Finding the biaxial strain in the (10-10) plane that gives Si3N4 (P6_3/m) a chosen mean nearest-neighbour distance

We want the mean nearest-neighbour distance of Si3N4 (P6_3/m) at 1.7332 Å, within 0.0010 Å. Calculations with PBEsol in VASP tell us which biaxial strain in the (10-10) plane achieves this. We treat the settings as a discrete list: -2, -1, 0, +1 and +2 %. A run at any value outside this list is not possible.

We begin at +1 %, which gives 1.7411 Å. The value so far is too high. Since stretching a crystal usually moves its atoms apart, we move to -1 %, which gives 1.7294 Å. We fit a straight line to the last two runs and read off about -0.4 %. The run at 0 %, nearest to that, gives 1.7365 Å. We find no setting within the tolerance. The results for -1 % and 0 % enclose the target, 1.7332 Å, and 0 % lies closest at 1.7365 Å. Drawing a straight line between the two, we estimate the target at about -0.5 %.